Searching over the biaxial strain in the (0001) plane for a target density in AlGa5N6 (P31m)

The task is to find the biaxial strain in the (0001) plane at which AlGa5N6 (P31m) has a density of 5.50 g/cm³, allowing a deviation of 0.02 g/cm³. To do so, we perform calculations with PET-OMat-S in UPET. It should be kept in mind that runs are possible at 0, +1.5, +3 and +4.5 % and at no other settings.

A first calculation is made at +1.5 %. The result is 5.37 g/cm³.

The value so far is too low. We know that stretching a crystal usually lowers its density, so the next setting to try is 0 %. It gives 5.50 g/cm³. This is within the tolerance of the target, so the search ends here after two runs.